## Search over biaxial strain in the (0001) plane for a target in-plane stress of CaPd4O8 (R-3m)

At which biaxial strain in the (0001) plane does the in-plane stress of CaPd4O8 (R-3m) reach 7.11 GPa, within 0.70 GPa? MACE-MPA-0 calculations in MACE 0.3.16 are used to find out. No settings other than -3, -1.5, +1.5 and +3 % can be run.

We start at -1.5 % and obtain -3.65 GPa. The current value is too low. It is known that more stretching needs more tensile stress. Accordingly, +1.5 % comes next and yields 3.65 GPa. A straight line through the two latest results crosses the target at roughly +2.9 %. With +3 % as the nearest available setting, the run gives 7.10 GPa. This is within the tolerance, so the search ends after three runs.